## Adjusting the band gap of Sr2ZrSnO6 (I4/m) by strain along [001] under uniaxial stress

The strain along [001] under uniaxial stress is varied until the band gap of Sr2ZrSnO6 (I4/m) equals 4.10 eV to within 0.01 eV. Each run is a calculation with PBEsol in ABINIT. Runs can be carried out at -1.6, -0.8, 0, +0.8 and +1.6 % only.

The first run, at 0 %, gives 4.06 eV. The value falls short of the target, but one run alone does not indicate the direction of change. A second calculation at +1.6 % gives 3.98 eV. Fitting a straight line to the two most recent runs gives an estimate of about −0.80 %. The nearest setting that can be used is −0.8 %, where the result is 4.10 eV. The run at −0.8 % gives 4.10 eV, which satisfies the target of 4.10 eV. The search is complete after three runs.

A complete record of the runs described above, in the order of execution, is given below.

```json
[
  {"strain (%)": 0, "band gap (eV)": 4.06},
  {"strain (%)": 1.6, "band gap (eV)": 3.98},
  {"strain (%)": -0.8, "band gap (eV)": 4.10}
]
```